At which pressure does the band gap of Zr2HfSiO8 (I-4) reach 4.10 eV, within 0.01 eV? Calculations with WC in SIESTA 5.4.2 answer this. The crystal structures were relaxed beforehand with PBE. The available settings are limited to 0, 5, 10, 15 and 20 GPa.

At 0 GPa, the first result is 3.95 eV.

Run one, at the end of the available range, fell short of the target. This left settings on a single side only. The next choice was 10 GPa, with a result of 4.09 eV. The target of 4.10 eV is met within the tolerance, and the search is complete.